**Finding the thickness of a film with (010) faces that gives CuSe2 (Pnnm) a chosen work function**

We seek the thickness of a film with (010) faces at which CuSe2 (Pnnm) has a work function of 5.198 eV, within 0.007 eV. The calculations use PBEsol in VASP 6.6.1. Only the following settings can be computed: 6.1, 9.2, 12.2 and 15.3 Å.

A run at 12.2 Å comes first. It returns 5.097 eV. The value lies below the target. The direction is not yet known. So we try 6.1 Å, which gives 5.195 eV. This is within the tolerance. The search ends.